Calculations with PBEsol, run in VASP, are used here to find the pressure that brings the lattice parameter b of Sb2S (Cmce) to 13.5226 Å within 0.0080 Å. Here the choice is restricted: a run can be set up at 0, 2, 4 and 6 GPa, but nowhere else.

A first calculation is made at 0 GPa. It returns 13.5811 Å.

It is well established that pressure usually shortens the lattice parameters. Given that the current value is too high, 4 GPa is the natural next choice, and it yields 13.4672 Å.

Drawing a straight line through the last two results points to roughly 2.1 GPa. The closest setting on offer, 2 GPa, yields 13.5226 Å.

That meets the target within the tolerance, so no further runs are needed.